**Locating a target ionisation energy among films with (100) faces**

This search covers 13 films with (100) faces, and the aim is an ionisation energy of 3.835 eV within 0.200 eV. Candidates are calculated one by one with PBEsol in GPAW 26.7.0. Listed below is the band gap of every candidate, as obtained in earlier calculations.

| candidate | crystal structure | film | band gap (eV) |
|---|---|---|---|
| MgSiO3(100) | Pnma | 4.9 Å | 3.366 |
| InB2P3(100) | Imm2 | 3.4 Å | 1.485 |
| Li3PS4(100) | I-42m | 11.1 Å | 2.236 |
| MgGeN2(100) | Pna2_1 | 13.7 Å | 1.466 |
| TiO2(100) | rutile | 6.9 Å | 2.153 |
| Si3Sn(100) | Pmma | 4.0 Å, H-capped | 1.810 |
| GeSn2C(100) | Pmn2_1 | 7.8 Å | 0.299 |
| SrZnAsF(100) | – | 8 Å, As at the surface | 1.070 |
| HfMoO5(100) | Pmn2_1 | 5.7 Å | 2.138 |
| In5BiSb4(100) | Imm2 | 9.3 Å | 0.623 |
| GaIn2Sb3(100) | I-4m2 | 9.0 Å | 0.493 |
| Sc3In2N5(100) | C2/m | 14.0 Å | 0.255 |
| CsHF2(100) | I4/mcm | 6.1 Å | 6.433 |

Among films with (100) faces, a larger band gap has mostly gone with a higher ionisation energy in earlier results. The choice of candidates follows this trend.

1. For Li3PS4(100), the first candidate, the ionisation energy comes out as 5.708 eV.
2. Too high. Next comes Sc3In2N5(100), whose band gap is smaller, at 0.255 eV, and its result is 3.844 eV.

Its value matches the target of 3.835 eV within the tolerance, so the search ends here.